## Screening of crystals that contain tantalum for a given density of states near the Fermi level

Candidates are taken from 10 crystals that contain tantalum and calculated one by one with VASP at the vdW-DF-cx level, until one has a density of states near the Fermi level within 0.02 states/eV per atom of 0.59 states/eV per atom. Crystal structures were relaxed with PBEsol before these calculations.

Mean atomic mass is already known for each candidate:

| candidate | mean atomic mass (u) |
|---|---|
| Ta3C2 (P6_3/mmc) | 113.4 |
| TaSi2 (P6_222) | 79.0 |
| Ta2NbAs2P (Pm) | 105.9 |
| Ta2NbPN2 (Pm) | 85.6 |
| Ta2NbPO2 (Pm) | 86.3 |
| Ta2NbPC2 (Pm) | 85.0 |
| TaNbN2 (P-3m1) | 75.5 |
| Ta2V (I4/mmm) | 137.6 |
| Ta3Co2Mo (Fmm2) | 126.1 |
| TaVSe5 (I4mm) | 89.5 |

Trend used for selection, valid for crystals that contain tantalum: a higher mean atomic mass usually goes with a higher density of states near the Fermi level, according to earlier results. For TaNbN2, the first candidate, the calculation gives 0.27 states/eV per atom. The value is too low. Ta2NbPO2, whose mean atomic mass is higher at 86.3 u, is calculated next and gives 0.38 states/eV per atom. A straight line through the last two results puts the target at a mean atomic mass of about 106.9 u. Of the candidates left, Ta2NbAs2P comes nearest, at 105.9 u, and it gives 0.42 states/eV per atom. Below target. A candidate with a higher mean atomic mass is taken: Ta3Co2Mo, mean atomic mass = 126.1 u, giving 0.88 states/eV per atom. Fitting a straight line to the last two points gives a mean atomic mass of about 113.4 u. Ta3C2, at 113.4 u, is the nearest match left. It yields 0.57 states/eV per atom. Search complete: this crystal meets 0.59 states/eV per atom.